Screening crystals of three elements for a prescribed band gap

We search 13 crystals of three elements for a band gap of 4.31 eV, allowing a tolerance of 0.20 eV. Each candidate is treated individually with VASP at the evGW@r2SCAN level. The crystal structures were relaxed beforehand with HSE06. Known values of mean atomic mass for the candidates are given below.

| candidate | structure | mean atomic mass (u) |
|---|---|---|
| Sr3CdO4 | Pm-3m | 54.91 |
| MgGeP2 | I-42d | 39.72 |
| K2PtCl6 | Fm-3m | 54.00 |
| Ga4SbP3 | P-43m | 61.70 |
| Si3Ge3N8 | C2 | 29.59 |
| ZnSnAs2 | I-42d | 83.48 |
| NaScO2 | R-3m | 24.99 |
| YBiO3 | P3m1 | 69.18 |
| Ga4SbAs3 | P6_3mc | 78.18 |
| Ga4SbAs3 | Pm | 78.18 |
| YScO3 | Pmn2_1 | 36.37 |
| GaCuTe2 | I-42d | 97.12 |
| Hf3Si3N8 | C2 | 52.27 |

Among crystals of three elements, previous calculations indicate that a higher mean atomic mass generally accompanies a smaller band gap, and the selection is made accordingly. The initial candidate, Ga4SbAs3 (Pm), returns a band gap of 0.66 eV. With the result too low, Si3Ge3N8 is selected for its lower mean atomic mass (29.59 u). Its calculated value is 5.42 eV. A linear estimate from the two most recent results suggests a mean atomic mass of approximately 40.92 u. The nearest remaining candidate is MgGeP2, with 39.72 u, which yields 2.16 eV. From a straight line through the last two results, a mean atomic mass of about 33.04 u is expected to meet the target. The remaining candidate nearest to this is YScO3, at 36.37 u, giving 4.41 eV. Accordingly, this is the crystal in question, and the search ends here.